### Finding the biaxial strain in the (001) plane at which MnCoNiPt (Pmmm) reaches a set volume per atom

Which biaxial strain in the (001) plane brings the volume per atom of MnCoNiPt (Pmmm) to 13.26 Å³, within 0.03 Å³? Calculations with PBE, done in GPAW, settle this. The choice of setting is limited to 0, +1.5, +3 and +4.5 %.

The search starts at 0 %. The result is 12.68 Å³. The value so far is too low. Since stretching a crystal usually gives it more volume, the next setting is +3 %. It gives 13.08 Å³.

A linear estimate from the last two runs gives about +4.3 %. The run is made at +4.5 %, the nearest setting. Result: 13.24 Å³. The run at +4.5 % gives 13.24 Å³. This meets the target of 13.26 Å³. Total: three runs.